Matching a given formation energy among crystals that contain hafnium

The formation energy of 11 crystals that contain hafnium is calculated one candidate at a time, with PBEsol in GPAW 26.7.0, until one comes within 0.10 eV/atom of -0.43 eV/atom.

The candidates and their mean nearest-neighbour distances, taken from earlier calculations, are as follows.

```
candidate              mean nearest-neighbour distance (Å)
Hf4TeSe7 (Cm)                                         2.67
ZrHfTi2O8 (P2)                                        1.95
HfNbN (P3m1)                                          2.20
HfTiO4 (P-42_1m)                                      1.97
HfSi5N8 (Pm)                                          1.76
HfV3N4 (P4/mmm)                                       2.02
HfWC (P3m1)                                           2.17
HfPtSi (half-Heusler)                                 2.62
Hf2Al3Au3 (Amm2)                                      2.78
Hf3Ti2NbN6 (Amm2)                                     2.15
HfMoS4 (P-4m2)                                        2.51
```

For crystals that contain hafnium, a larger mean nearest-neighbour distance has in earlier results usually been accompanied by a higher formation energy. The next candidate was selected accordingly. The first candidate is HfTiO4, with a calculated formation energy of -3.28 eV/atom. The value falls short of the target. The next candidate therefore has a larger mean nearest-neighbour distance: Hf2Al3Au3, at 2.78 Å, which gives -0.46 eV/atom. The search concludes with Hf2Al3Au3, whose value of -0.46 eV/atom meets the target after two runs.